# Finding the strain along [11-20] under uniaxial stress that gives MgZnO2 (P3m1) a chosen maximum zone-centre phonon frequency without LO shift

The aim here is a maximum zone-centre phonon frequency without LO shift of 531.65 cm⁻¹ for MgZnO2 (P3m1), to within 0.10 cm⁻¹, by adjusting the strain along [11-20] under uniaxial stress. Each trial is a calculation with PBEsol in the unnamed code. Only the following settings can be computed: -3, -1.5, 0, +1.5 and +3 %.

We begin at -1.5 %, which gives 539.96 cm⁻¹. Since the result lies above the target and one run says nothing about the trend, a second run follows at +1.5 %. The result is 531.71 cm⁻¹. The value now falls within the accepted range around the target, so the search is complete after two runs.